At what pressure does the volume per atom of Al2PN (P3m1) come to 14.34 Å³, within a tolerance of 0.05 Å³? This is settled by calculations at the PET-OMat-S level in UPET. Calculations are, however, available only at 0, 2.5, 5 and 7.5 GPa, so the answer must be drawn from these settings alone.

At 0 GPa, the calculation yields 15.25 Å³.

Because pressure lowers the volume per atom, a value that is too high indicates which side of the range to explore. The next run, at 2.5 GPa, yields 14.91 Å³.

Drawing a straight line through the two most recent results, one expects the target at roughly 6.7 GPa. At 7.5 GPa, the nearest available setting, the value is 14.33 Å³.

The result lies within the tolerance, so no further runs are needed.